**The biaxial strain in the (0001) plane at which WN (WC type) has the wanted Fermi velocity**

I looked for the biaxial strain in the (0001) plane at which the Fermi velocity of WN (WC type) hits 7.148 ×10⁵ m/s (tolerance 0.010 ×10⁵ m/s), using PW91 in FLEUR. Relaxation was done separately, with PBEsol. Runs are only available at -2.25, -1.5, -0.75 and 0 %.

At −1.5 % the result is 7.297 ×10⁵ m/s. That is too high, and one run doesn't tell which way to go, so I tried −0.75 %: 7.215 ×10⁵ m/s. A linear estimate from the last two runs points to about −0.14 %, so I ran the nearest setting, 0 %: 7.154 ×10⁵ m/s. That is close enough, so the search stops after three runs.